Setting the electron affinity of HfS2 (CdI2 type) by varying the number of layers

The aim of this part is to find the number of layers at which the electron affinity of HfS2 (CdI2 type) reaches 5.110 eV, to within 0.005 eV, using r2SCAN calculations in GPAW 26.7.0. The crystal structures used here had already been relaxed with PBE+D3(BJ) before these calculations were carried out. Only the settings 1, 2, 3 and 4 layers were available for the runs.

At 4 layers, the first calculation gives 5.220 eV. Run one used an end setting and came out too high. That leaves settings on one side only. Next is 3 layers, which gives 5.205 eV. The last step went in the right direction but not far enough, so the next run was made further on at 2 layers, which gives 5.175 eV. The previous step went the right way without getting far enough, and so the next run at 1 layer, further on, gives 5.112 eV. As this falls within the allowed deviation from 5.110 eV, the search stopped here, having taken four runs in total.